# A worked example: strain along [100] under uniaxial stress and the transverse strain of WMo3O12 (Pm)

Here we search for one setting. What strain along [100] under uniaxial stress brings the transverse strain of WMo3O12 (Pm) to 0.665 %? We accept any result within 0.090 %. The runs use VASP 6.6.1 with rev-vdW-DF2. Runs are possible at -2.4, -1.2, +1.2 and +2.4 %, and at no other setting.

First try: +2.4 %. This gives -0.743 %. We are too low at the moment. Recall that a crystal that is stretched in one direction usually shrinks across it. This points us to -1.2 %, which gives 0.424 %. A linear estimate gives about -1.9 %. We pick -2.4 %, the closest available setting. The run gives 0.870 %. Neither -2.4 % nor -1.2 % works. They are neighbouring settings, and the target of 0.665 % lies between their results, but outside the tolerance of each. The best we can offer is -2.4 %, with 0.870 %. A straight line between the two points crosses the target at about -1.8 %.